The aim is to find the biaxial strain in the (001) plane at which Ta2NbWO8 (C2/m) has a density of states near the Fermi level of 0.479 states/eV per atom, to within 0.004 states/eV per atom. Each run uses PBE in SIESTA 5.4.2. Only the settings -2.4, -1.2, 0, +1.2 and +2.4 % can be computed.

Starting at 0 %, the calculation returns 0.456 states/eV per atom.

The value is below the target, but the direction of change is not yet known. At -1.2 %, a second run gives 0.436 states/eV per atom.

A linear estimate from the last two results puts the target near +1.4 %. The closest setting available, +1.2 %, gives 0.479 states/eV per atom.

This is within the tolerance, and the search ends.